For BaZrO3 (cubic perovskite), the biaxial strain in the (001) plane is varied until the strain normal to the plane is within 0.10 % of -0.65 %. All runs use PET-MAD-S 1.6+D3(BJ) in UPET. Calculations are available only at -3, -1.5, +1.5 and +3 %.

Starting value: 0.72 % at -1.5 %. Value so far: too high. Physically, a crystal that is stretched in a plane usually gets thinner across it. The search therefore moves to +1.5 %, with the result -0.66 %.

The result matches -0.65 % within the tolerance. The search ends after two runs. The interpolated setting for exactly -0.65 % is about +1.48 %.